This section determines the share of Y replaced by Hf at which YB2 (P6/mmm) has a volume per atom of 9.70 Å³, to within 0.10 Å³, using PBEsol calculations in the unnamed code. Only a fixed set of settings could be run, namely 0, 33.3, 66.7 and 100 %.

The starting point was 33.3 %, where the value came out as 11.07 Å³.

Too high a value and no indication of direction led to a second run, at 0 %, which yielded 11.83 Å³.

A linear estimate from the last two results puts the target near 93 %. I used the closest available setting, 100 %, which gave 9.73 Å³.

This is within the tolerance, so the search ended there after three runs.